Which of 10 point defects in crystals that contain tellurium has a change in volume per atom of 0.915 % within 0.100 %? To answer this, candidates were calculated one after another using optB88-vdW as implemented in SIESTA. Each candidate's distance to the site's neighbours is already known from earlier calculations, and the values are tabulated as follows.

| candidate | crystal structure | defect | mean distance to neighbours (Å) |
|---|---|---|---|
| Mo4Te2Se3S3 | P3m1 | 25% Sb | 2.6903 |
| Bi5SbTe5Se4 | P3m1 | 8.33% I | 3.2588 |
| Hg2TeS | P-4m2 | P-doped, −0.5% biaxial strain in the (001) plane, cell of 32 atoms | 2.5127 |
| MoTeS | P-3m1 | 12.5% I, −0.8% biaxial strain in the (0001) plane | 2.8407 |
| BiTeCl | P6_3mc | Se-doped, cell of 24 atoms | 3.0078 |
| ZnTe | R3m | 25% Cl, +2% biaxial strain in the (111) plane | 2.6626 |
| GaIn2Te3 | P-3m1 | 12.5% Sn | 3.1690 |
| Zn2Cd3Te5 | Imm2 | 20% Cl | 2.6133 |
| IrTe2 | C2/m | 25% Al, +0.75% biaxial strain in the (11-20) plane | 2.8090 |
| HfTe2 | CdI2 type | 25% Ta, −2.4% biaxial strain in the (0001) plane | 2.8387 |

For point defects in crystals that contain tellurium, earlier calculations indicate that the change in volume per atom is mostly larger where the distance to the site's neighbours is larger. This relation informed the order in which candidates were examined.

1. Starting with MoTeS with 12.5% I, the calculated change in volume per atom is 0.236 %.
2. This is too low, so a crystal with a larger distance to the site's neighbours was chosen next: Se-doped BiTeCl, with a distance to the site's neighbours of 3.0078 Å. It gives -0.144 %.
3. That Se-doped BiTeCl lies further from the target than expected shows that the distance to the site's neighbours is not all that matters. Since the result is too low, a candidate with a larger distance to the site's neighbours was selected, namely GaIn2Te3 with 12.5% Sn (3.1690 Å), which gives 0.967 %.

This is the crystal sought, identified after three runs.